Finding the share of Y replaced by Bi that gives YCuO2 (R-3m) a chosen band gap

The task is to find the share of Y replaced by Bi at which YCuO2 (R-3m) has a band gap of 2.45 eV, within 0.10 eV, using LDA in SIESTA. These calculations use structures previously relaxed with HSE06. Calculations are available only at 0, 33.3, 66.7 and 100 %.

The search starts at 100 %, which gives 0.45 eV.

Too low at the end of the range: the first run leaves only one side to search. Running 33.3 % next gives 2.38 eV.

The search therefore ends, since the result is within the tolerance.